Exercise: search 11 indium-doped crystals for a substitution energy of 4.912 eV. The tolerance is 0.200 eV. We calculate one candidate at a time with PET-OMat-S in UPET.

For each candidate, the distance to the site's neighbours is known from earlier work. We list them here.

```
candidate  crystal structure                      defect  mean distance to neighbours (Å)
Ba3LiN              P6_3/mmc  In-doped, cell of 30 atoms                            4.146
MgCdSeS                 P3m1  In-doped, cell of 36 atoms                            2.578
Mg2TiSiO6                 R3  In-doped, cell of 40 atoms                            2.166
Si6Ge5C                 Pmm2  In-doped, cell of 24 atoms                            2.541
MgCd3Te4                 R3m  In-doped, cell of 32 atoms                            2.889
MgSiN2                  R-3m  In-doped, cell of 28 atoms                            2.227
ZnBeSe2                I-42d  In-doped, cell of 32 atoms                            2.641
Cu2GeSe3                Imm2  In-doped, cell of 30 atoms                            2.636
VSiC2                    R3m  In-doped, cell of 28 atoms                            2.215
Ni2SiGe               P2_1/m  In-doped, cell of 32 atoms                            2.560
LiFeAs                P4/nmm  In-doped, cell of 24 atoms                            2.803
```

We can use a trend found in earlier results for indium-doped crystals. In these crystals, the substitution energy is mostly lower where the distance to the site's neighbours is larger. That guides our choice.

First we take In-doped MgCdSeS. Its substitution energy is 0.670 eV. Too low. Next comes In-doped Mg2TiSiO6, with a smaller distance to the site's neighbours of 2.166 Å. It yields 6.099 eV. We draw a straight line through the last two results. It reaches the target near a distance to the site's neighbours of 2.256 Å. The closest candidate left is In-doped MgSiN2 (2.227 Å), which gives 4.913 eV. That is close enough to 4.912 eV. This crystal is our answer.